Search for the pressure at which Cd (hcp) reaches a set Fermi velocity

I want to find the pressure at which Cd (hcp) has a Fermi velocity of 12.18 ×10⁵ m/s, within 0.03 ×10⁵ m/s. For this, I run PBE+D4 calculations in the unnamed code. My calculations are restricted to the settings 0, 1, 2, 3 and 4 GPa, so I cannot evaluate any value in between.

I begin with a run at 0 GPa and obtain 11.59 ×10⁵ m/s.

1 GPa is my second choice: the first run sat at one end of the available settings and returned a value that was too low, so the remaining options all lie on one side. The run with 1 GPa gives 11.72 ×10⁵ m/s.

I estimate the target at about 4.5 GPa with a straight line through the previous two runs. Running at 4 GPa, the nearest setting, I obtain 12.18 ×10⁵ m/s.

With this the target is met, and I close the search after three runs.